We wanted to find the strain along [100] under uniaxial stress at which the density of Cs2Sn2Br3Cl3 (P-4m2) came to 3.601 g/cm³, within 0.006 g/cm³, and answered this with PBE calculations in VASP 6.6.1. Runs could be carried out only at 0, +1.2, +2.4 and +3.6 %, so the search was restricted to these settings.

A first run was made at 0 %. It gave 3.649 g/cm³. The result so far was too high. Since stretching a crystal usually lowers its density, the next run used +2.4 %, which gave 3.589 g/cm³. With the target between the values at 0 % and +2.4 %, the next setting was +1.2 %, in between. It gave 3.619 g/cm³. Between +1.2 % and +2.4 % there were no further settings to try. The target, 3.601 g/cm³, lay between their results, and both missed it by more than the tolerance. The closest result was 3.589 g/cm³, from +2.4 %. A linear interpolation reached the target at about +1.9 %.